The aim is to establish, by LDA calculations in SIESTA, the pressure at which the mean nearest-neighbour distance of ZnSnO2 (P4/nmm) equals 2.0811 Å to within 0.0010 Å. Runs are limited to 0, 4, 8 and 16 GPa, and no intermediate settings are available.

At 0 GPa the result is 2.1176 Å.

Because pressure usually brings the atoms closer together, a value that is too high points towards 8 GPa. That setting is run next and yields 2.0846 Å.

That was in the right direction but short of the target. Going further, to 16 GPa, gives 2.0817 Å.

This is within tolerance of the target, so the search ends after three runs.